**Search over biaxial strain in the (010) plane for a chosen density of states near the Fermi level of RhRu11 (Amm2)**

Which biaxial strain in the (010) plane gives RhRu11 (Amm2) a density of states near the Fermi level of 0.835 states/eV per atom, within 0.005 states/eV per atom? Each run is an r2SCAN calculation in VASP. Calculations can be done at -2.4, -1.2, 0, +1.2 and +2.4 % only.

The first run, at 0 %, gives 0.805 states/eV per atom. This is too low, but one point gives no direction. Trying -1.2 %, which gives 0.784 states/eV per atom. On a straight line through the last two runs, the target falls at about +1.7 %. The run at +1.2 %, closest to that, gives 0.832 states/eV per atom. Within tolerance at +1.2 % (0.832 states/eV per atom). Total: three runs.